Target: a minimum direct gap of 3.812 eV for Mg2SiGeN4 (Pc), within 0.020 eV. The setting varied is pressure, and the minimum direct gap is calculated with PBEsol using the unnamed plane-wave code. Runs are available only at 0, 2.5, 5 and 10 GPa.

Starting at 0 GPa yields 3.608 eV.

Run one was made at the end of the range and returned too low a value. That leaves settings on one side only. 5 GPa comes next and gives 3.813 eV.

That is within tolerance of the target, so the search stops here.

Between the runs, interpolation puts exactly 3.812 eV at about 4.98 GPa.